## Finding a crystal with a target minimum direct gap among crystals with the spinel structure that contain oxygen

To find which of 8 crystals with the spinel structure that contain oxygen has a minimum direct gap of 8.82 eV, within 0.20 eV, we run GLLB-SC calculations in GPAW on one candidate at a time. The structures used here come from an earlier relaxation with PBEsol, a different method. Each candidate's mean atomic mass is already available:

\begin{tabular}{lr}
\hline
candidate & mean atomic mass (u) \\
\hline
MgAl2O4 & 20.3 \\
ZnIn2O4 & 51.3 \\
ZnGa2O4 & 38.4 \\
Mg2TiO4 & 22.9 \\
Mg2SiO4 & 20.1 \\
MgRh2O4 & 42.0 \\
Mg2GeO4 & 26.5 \\
ZnAl2O4 & 26.2 \\
\hline
\end{tabular}

Among crystals with the spinel structure that contain oxygen, a higher mean atomic mass mostly goes with a smaller minimum direct gap, according to earlier results. This helps us choose.

First comes MgRh2O4: 2.57 eV.

The result is below the target, so we move to a lower mean atomic mass. The crystal MgAl2O4, at 20.3 u, gives 8.95 eV.

That matches 8.82 eV closely enough, and we have found our crystal.